**Screening crystals of space group P3m1 for a target volume per atom**

We look among 15 crystals of space group P3m1 for one with a volume per atom of 32.2 Å³, within 0.7 Å³. Each candidate is calculated separately with PBE in VASP 6.6.1.

As a guide we use the mean atomic mass, known for all candidates and listed below.

| candidate | mean atomic mass (u) |
|---|---|
| La3ScO6 | 55.8 |
| AlIn3As2N2 | 68.7 |
| LaGd3S6 | 80.3 |
| Hg5PbSe6 | 140.3 |
| NaAgCl2 | 50.4 |
| AlAuSe2 | 95.5 |
| AlGaIn4N6 | 53.3 |
| LaSc2BiO6 | 53.4 |
| SnC | 65.4 |
| TiRu3CN3 | 50.6 |
| In2NiSn | 101.8 |
| SiGe7Pb4 | 113.8 |
| Cs3SbAsBr9 | 93.9 |
| Ce2LuScO6 | 59.6 |
| Al4Sb3As | 68.5 |

Earlier results for crystals of space group P3m1 show that those with a higher mean atomic mass mostly have a larger volume per atom. We use this to decide which candidate to try next.

Starting with Ce2LuScO6, we find a volume per atom of 14.1 Å³. The result is below target, so SiGe7Pb4, with a higher mean atomic mass of 113.8 u, is next. It gives 29.6 Å³. As the value falls short of the target, the next candidate is chosen with a higher mean atomic mass. This is Hg5PbSe6 (140.3 u), which yields 32.4 Å³. The search ends here, since this is the crystal we wanted.